Our question concerns CaZn2P2 (P-3m1): which biaxial strain in the (0001) plane yields a lattice thermal conductivity at 300 K of 5.23 W/(m K) within 0.10 W/(m K)? We proceed by running PET-OMat-S calculations in UPET 0.3.1. Since calculations could be done at -3, -1.5, 0, +1.5 and +3 % only, the question must be answered among these values.

The search opens with a run at 0 %, which gives 4.99 W/(m K). This is too low, and a single run does not tell us which way to move, so a second run is made at +3 %. It gives 3.78 W/(m K).

Since the result moved away from the target, we switch to -3 % on the other side and find 6.05 W/(m K). From a straight line through the two latest points, the target should lie at roughly -0.8 %. A run at -1.5 %, the nearest setting to this, yields 5.51 W/(m K). No available setting meets the tolerance. The neighbouring settings -1.5 % and 0 % bracket 5.23 W/(m K), yet both miss it. 0 % comes closest, with 4.99 W/(m K), and linear interpolation puts the target at roughly -0.7 %.